# Target mean nearest-neighbour distance in crystals that contain rhodium

The question is which of 11 crystals that contain rhodium reaches a mean nearest-neighbour distance of 2.670 Å, with a tolerance of 0.009 Å. Candidates are calculated individually with vdW-DF-C09 in SIESTA. The mean atomic mass is already known for every candidate and is listed below.

```
candidate       structure  mean atomic mass (u)
Co2NiRh              Pmm2                  69.9
ZrRh            CsCl type                  97.1
Fe2CoRh            P4/mmm                  68.4
VRh3           Cu3Au type                  89.9
Al4CuRh              Cmmm                  45.7
LiRhO2               R-3m                  35.5
RhRe               P4/mmm                 144.6
Al2Rh              P4/mmm                  52.3
Cu2Rh           CdI2 type                  76.7
Al8CoNiRh2Ru4        Cmmm                  59.0
Pt2RhTe6             C2/m                 139.9
```

Earlier results for crystals that contain rhodium show that those with a higher mean atomic mass mostly have a larger mean nearest-neighbour distance. This guides the choice of the next candidate.

1. LiRhO2 is calculated first and gives 2.089 Å.
2. To bring the value up, RhRe is calculated next, with a higher mean atomic mass of 144.6 u. It yields 2.672 Å.

The result matches the target of 2.670 Å within the tolerance, so this crystal is the one sought.